# Control of strain normal to the plane in AlAgSe2 (I-42d) by biaxial strain in the (001) plane

Problem: determine the biaxial strain in the (001) plane that gives AlAgSe2 (I-42d) a strain normal to the plane of -0.65 % ± 0.10 %. Method: AM05, as run in VASP 6.6.1. Calculations are available only at the following settings: -1, -0.5, +0.5 and +1 %.

At +1 %, the starting point, the result is -1.43 %. So far the value is too low. It is known that a crystal that is stretched in a plane usually gets thinner across it. The search therefore moves to -0.5 %, with the result 0.70 %. From a linear estimate based on the last two runs, the target should be reached at roughly +0.45 %. The nearest available setting is +0.5 %, so the next run is made there. It gives -0.71 %. Since this value is within the tolerance, no further run is needed. In total, the search took three runs.